The aim is to find the pressure at which the volume per atom of NbAsP (Cm) reaches 16.2 Å³, within 0.1 Å³. Calculations with PBEsol in VASP answer this. Runs were possible only at the settings 0, 4, 8 and 12 GPa.

A first calculation at 12 GPa returns 15.5 Å³.

The result so far is too low. It is known that pressure lowers the volume per atom. The next run therefore uses 4 GPa. It gives 16.2 Å³. This value meets the target of 16.2 Å³ within the tolerance. The search is complete.